A survey of crystals of space group Cm for a chosen formation energy

Which of 13 crystals of space group Cm has a formation energy of -0.54 eV/atom, within 0.07 eV/atom? The formation energy is determined for one candidate at a time with SevenNet using SevenNet-0+D3(BJ).

Previous calculations have established the mean nearest-neighbour distance for each candidate, and the table that follows gathers these results.

```
candidate    mean nearest-neighbour distance (Å)
ZrTi3S4O4                                   2.03
GaInSe2                                     2.53
Al2GaB3N6                                   1.66
Sc2Cd3SnO8                                  2.09
Ga2SiGeO7                                   1.73
Y3AlGaIn3N8                                 2.26
GaInO3                                      1.97
TaNbGa2O8                                   1.90
Al2SiGeO7                                   1.71
TiSiN2O                                     1.73
In2SiGeO7                                   1.77
Y3Ga2In3N8                                  2.24
MgZnCdO3                                    2.02
```

Earlier results for crystals of space group Cm show that those with a larger mean nearest-neighbour distance mostly have a higher formation energy, and this trend guided the choice of candidates.

The first calculation, for Al2SiGeO7, returns -2.64 eV/atom.

Since the target is undershot, the next candidate is GaInSe2, whose mean nearest-neighbour distance is larger at 2.53 Å, and it returns -0.53 eV/atom.

This value matches the target of -0.54 eV/atom within the tolerance, so this crystal is the one sought.